### Which of the single layers has the wanted in-plane Young's modulus

To find which of 9 single layers comes within 2 N/m of an in-plane Young's modulus of 48 N/m, I ran PBEsol+D3(BJ) in GPAW for one candidate at a time.

Below is the mean nearest-neighbour distance of each candidate, taken from earlier calculations.

```
candidate  mean nearest-neighbour distance (Å)
Ga2TeSe                                  2.490
Sb                                       2.833
BSb                                      2.128
As                                       2.457
BN                                       1.444
Al2TeSe                                  2.535
In2TeSe                                  2.709
HgSnSe2                                  2.657
P                                        2.216
```

For single layers, earlier results show a lower in-plane Young's modulus mostly in those with a larger mean nearest-neighbour distance. The search follows this.

For BN, the first candidate, the result is 278 N/m.

The result is above the target, so I took In2TeSe, with a larger mean nearest-neighbour distance of 2.709 Å. It gives 49 N/m.

That meets the target of 48 N/m, and the search stops after two runs.